## Locating a target volume per atom among crystals that contain iron

A crystal with a volume per atom of 12.023 Å³, within 0.100 Å³, was searched for among 11 crystals that contain iron. To this end, the volume per atom was computed with MACE 0.3.16, using MACE-MPA-0, for one candidate at a time.

For each candidate, the mean atomic mass is already known and is given in the table below.

\begin{tabular}{lr}
\hline
candidate & mean atomic mass (u) \\
\hline
Fe4N (Pm-3m) & 47.48 \\
GaFeO3 (R3c) & 34.71 \\
FeNi6Sn (P4/mmm) & 65.84 \\
Fe2CoNi2 (I4mm) & 57.60 \\
Fe2NiPt5 (I4/mmm) & 143.22 \\
Cr2FeSnC (P4/mmm) & 58.11 \\
FeSbO3 (R3c) & 45.12 \\
BaFe2P2 (I4/mmm) & 62.19 \\
FeSi (P2\_13) & 41.97 \\
Fe3Ni2 (Immm) & 56.98 \\
Fe2PdRh (P4/mmm) & 80.25 \\
\hline
\end{tabular}

Earlier results for crystals that contain iron show that those with a higher mean atomic mass mostly have a larger volume per atom. This trend was used to guide the choice of candidates.

The calculation for Fe2CoNi2, chosen as the first candidate, yielded 11.351 Å³. The result lay below the target. Accordingly, a candidate with a higher mean atomic mass was selected, namely FeNi6Sn (65.84 u), which gave 12.002 Å³. Agreement within the tolerance was thereby obtained, and the search among the crystals was ended after two runs.